### Finding the biaxial strain in the (001) plane at which Hf3Ni2Si3 (Cmcm) reaches a set mean nearest-neighbour distance

Using PBEsol in VASP, runs at several settings of biaxial strain in the (001) plane are made until the mean nearest-neighbour distance of Hf3Ni2Si3 (Cmcm) lies within 0.0010 Å of 2.4141 Å. Only the following settings are available: -3, -2, -1 and 0 %.

Starting at -1 %, the result is 2.4233 Å. Known from physics: stretching a crystal usually moves its atoms apart. With the current value too high, the search moves to -2 % and obtains 2.4146 Å. That result is close enough to the target of 2.4141 Å, and the search stops after two runs.